Pressure required for a target mean nearest-neighbour distance of Fe2Ni5Ir (I4/mmm)

The pressure is sought at which Fe2Ni5Ir (I4/mmm) has a mean nearest-neighbour distance of 2.523 Å within 0.003 Å. Each run is a PBE calculation in VASP. The accessible settings are limited to 0, 4, 8 and 16 GPa.

Starting at 0 GPa gives 2.538 Å.

The current value is too high. It is known that pressure usually brings the atoms closer together, so the search moves to 8 GPa and obtains 2.508 Å.

A straight line through the last two runs reaches the target at about 4.0 GPa. The nearest available setting, 4 GPa, gives 2.522 Å.

The target 2.523 Å is met within the tolerance, which ends the search after three runs.

The runs are given below in the sequence in which they were performed.

| pressure (GPa) | mean nearest-neighbour distance (Å) |
|---|---|
| 0 | 2.538 |
| 8 | 2.508 |
| 4 | 2.522 |